Locating the biaxial strain in the (0001) plane at which TaNb5N6 (P-6m2) attains a given volume per atom

This section reports on a search for the biaxial strain in the (0001) plane at which TaNb5N6 (P-6m2) attains a volume per atom of 10.562 Å³, with a tolerance of 0.030 Å³. All runs use PBE in SIESTA 5.4.2. Only the settings -1.2, 0, +1.2 and +2.4 % are open to calculation in the present work.

The initial run was made at 0 % and produced 10.766 Å³.

Because stretching a crystal usually gives it more volume, a value that is too high indicates which side of the range to pursue. The run at −1.2 % was chosen on that basis and yields 10.577 Å³. The tolerance is met, and the search is accordingly closed.